Selecting from crystals that contain nitrogen by their densities

Calculations with PBE, carried out in VASP 6.6.1 for one candidate after another, are used to find which of 10 crystals that contain nitrogen has a density of 4.79 g/cm³ within 0.30 g/cm³. Already available for all candidates is the mean atomic mass, listed in the following table.

```
candidate  structure  mean atomic mass (u)
GaIn2SbN4         Cm                 59.64
Hf3C3N8         Imm2                 48.83
NbCr2MoN2       P4mm                 53.48
HfTiN2           R3m                 63.59
Cr3GeN          R-3m                 48.52
Al7InN8         P3m1                 25.98
Nb2V4N3         C2/m                 47.96
Ta2VN3           P-6                 75.81
Mg3CdN         Pm-3m                 39.87
TaCoN2         P-6m2                 66.97
```

In the search that follows, one guide is the trend seen earlier for crystals that contain nitrogen: where the mean atomic mass is higher, the density is mostly higher as well. The search starts with Ta2VN3. Its density is 11.60 g/cm³. This is too high, so a crystal with a lower mean atomic mass comes next: Mg3CdN, with 39.87 u. It gives 3.97 g/cm³. Drawing a straight line through the last two points, one expects the target at a mean atomic mass of roughly 43.73 u. The nearest remaining crystal is Nb2V4N3, with 47.96 u, which yields 6.88 g/cm³. In this case the search yields no crystal that meets the requirement. According to the calculations and the rule that directed the choice of candidates, the mean atomic mass sought lies between 39.87 u and 47.96 u. None of the untried crystals has a value there. The closest of the results, 3.97 g/cm³, was obtained for Mg3CdN in the course of three runs.